## A crystal with the target band gap among crystals that contain strontium

I want to find which of 13 crystals that contain strontium has a band gap of 7.107 eV, within 0.300 eV. I calculate the band gap one candidate at a time with PW91 in FLEUR MaX-R8.1. Before these calculations I relaxed the structures with PBEsol.

Below are the candidates with their known mean atomic mass.

| candidate | structure | mean atomic mass (u) |
|---|---|---|
| SrMnBi2 | I4/mmm | 140.13 |
| SrTiO3 | P4/mbm | 36.70 |
| SrCaF4 | P4/mmm | 33.95 |
| SrMg2As2 | P-3m1 | 57.21 |
| SrTi2SnO6 | P4/mmm | 39.81 |
| SrTiO3 | cubic perovskite | 36.70 |
| SrPbF4 | R-3m | 61.80 |
| Sr3SbN | Pm-3m | 79.73 |
| SrCaHg4Bi4 | P2/m | 176.60 |
| BaSrAu10 | P6/mmm | 182.89 |
| SrCaTi2O6 | I-42m | 31.94 |
| SrCa3F8 | Pm-3m | 29.99 |
| SrCd2As2 | P-3m1 | 92.46 |

I rely on a trend seen in earlier results for crystals that contain strontium: those with a higher mean atomic mass mostly have a smaller band gap.

For SrPbF4, the first candidate, I get 4.635 eV. Too low, so I move to a lower mean atomic mass and pick SrCa3F8 (29.99 u). The result is 7.233 eV. So this is the one, found after two runs.